We are looking among 11 crystals that contain ruthenium for one with a volume per atom of 9.901 Å³, give or take 0.300 Å³. Each candidate is calculated separately with PET-OMAD-S in UPET 0.3.1.

The mean atomic mass of each candidate is already known and listed here.

| candidate | mean atomic mass (u) |
|---|---|
| RuMoN (I-4m2) | 70.3 |
| Pt2RuTe6 (C2/m) | 139.6 |
| HfAlIrRu (F-43m) | 124.7 |
| TiRu2Si (P4/mmm) | 69.5 |
| RuGe (C2/m) | 86.8 |
| RuS2 (Pa-3) | 55.1 |
| RuGeO4 (Cmmm) | 39.6 |
| ZrNb2RuN4 (P-6m2) | 54.3 |
| CaRu2P2 (I4/mmm) | 60.8 |
| Y2Ru2SiGe (Pmn2_1) | 80.1 |
| NiPtRu2 (P-6m2) | 114.0 |

The choice follows a trend seen for crystals that contain ruthenium. Earlier results show that a higher mean atomic mass mostly comes with a larger volume per atom. The first calculation, for RuS2, gives a volume per atom of 14.467 Å³. That is too high, so the next pick has a lower mean atomic mass: RuGeO4, at 39.6 u. It gives 10.017 Å³. This is the crystal we were after, found after two runs.